Question: which of 14 crystals that contain carbon has a formation energy of -1.719 eV/atom, within 0.090 eV/atom? The formation energy is calculated for one candidate at a time, with PBE+U in VASP.

For each candidate the table gives the mean atomic mass, which is known beforehand.

| candidate | structure | mean atomic mass (u) |
|---|---|---|
| GdRu2SiC | Cmcm | 80 |
| Na2CoC2O6 | P-1 | 20 |
| MnCdC2O6 | R-3 | 29 |
| Eu4Cu4Pd8C | P4/mmm | 101 |
| CaFeCO4 | Cccm | 25 |
| GdHoPd8C2 | P6/mmm | 100 |
| GdFe12C6 | R-3m | 47 |
| GdOs2C2 | Fddd | 112 |
| Gd4Ni3C5 | C2/m | 72 |
| Gd2Zn3Fe14C2 | C2/m | 63 |
| CaCoCO4 | Ccc2 | 25 |
| Gd4Ni13C4 | Cmmm | 69 |
| Cd3FeC4O12 | P-1 | 32 |
| Li2FeC2O6 | P2_1/c | 17 |

Choice of candidate uses a trend from earlier results: among crystals that contain carbon, those with a higher mean atomic mass mostly have a higher formation energy. Beginning with GdFe12C6 gives 0.014 eV/atom. The result is above target. Next comes Li2FeC2O6, whose mean atomic mass is lower at 17 u, and it gives -2.026 eV/atom. By a straight-line estimate the target lies at a mean atomic mass of about 22 u. Next is Na2CoC2O6 (20 u), the closest left: -1.900 eV/atom. The result is below target. Next comes CaFeCO4, whose mean atomic mass is higher at 25 u, and it gives -2.250 eV/atom. Contrary to the guide, CaFeCO4 gives a result further from the target. The search goes on with the mean atomic mass as a rough pointer only. To bring the value up, Cd3FeC4O12 is chosen (mean atomic mass 32 u, higher). Result: -1.771 eV/atom. Match found. The search ends with this crystal.